# Point defects in crystals that contain tellurium: selection by change in volume per atom

Search across 13 point defects in crystals that contain tellurium. Target change in volume per atom: -1.18 % ± 0.20 %. Each candidate is run with PBE+D3(BJ) in GPAW.

For each candidate, distance to the site's neighbours is already known from earlier calculations:

| candidate | crystal structure | defect | mean distance to neighbours (Å) |
|---|---|---|---|
| Ga4Te2SeS | P3m1 | 4.17% Si | 2.55 |
| ZrHfTe3Se | P3m1 | Br-doped, cell of 36 atoms | 2.80 |
| Ga2TeSe | P3m1 | 3.12% Zn | 2.56 |
| TaMoTeSe3 | P3m1 | I-doped, cell of 24 atoms | 2.81 |
| Mo2Te2SeS | P3m1 | P-doped, cell of 24 atoms | 2.44 |
| In2Te3 | R-3m | Bi-doped, cell of 35 atoms | 3.13 |
| WMoTeSe3 | P3m1 | P-doped, cell of 36 atoms | 2.42 |
| ZrMoTeS3 | P3m1 | 16.7% I | 2.82 |
| Mo4Te3SeS4 | P3m1 | 25% V | 2.39 |
| InSbTe3 | R3m | 8.33% Br | 3.03 |
| MoTeS | Cm | Sc-doped, cell of 27 atoms | 2.75 |
| WMo3Te4S4 | Pm | 25% P | 2.42 |
| HfSiTe | P4/nmm | I-doped, cell of 24 atoms | 2.96 |

Guide for the selection: in earlier results for point defects in crystals that contain tellurium, distances to the site's neighbours and changes in volume per atom mostly rise together.

First candidate: Sc-doped MoTeS. Change in volume per atom: 1.23 %. Result too high. Next candidate P-doped WMoTeSe3, distance to the site's neighbours 2.42 Å, smaller than before. Result -1.18 %. This crystal meets the target within tolerance. The search stops here.